Search over biaxial strain in the (010) plane for a target minimum direct gap in Ge2SeS (Pmn2_1)

This section follows a search for the biaxial strain in the (010) plane that brings the minimum direct gap of Ge2SeS (Pmn2_1) to 1.484 eV, with a tolerance of 0.020 eV, based on HSE06@PBE runs in GPAW 26.7.0. The calculations start from structures that had already been relaxed with r2SCAN+rVV10. Runs are available at -0.8, 0, +0.8 and +1.6 % and at no other settings, which means the setting in question can only be one of these.

At 0 %, the first value obtained is 1.599 eV. Since the value is too high and one run cannot indicate the direction, a second calculation is carried out at +1.6 %, with a result of 1.854 eV. A straight line through the last two runs reaches the target at about −0.72 %, so the nearest available setting, −0.8 %, is taken next and gives 1.471 eV. This satisfies the tolerance, and the search is complete.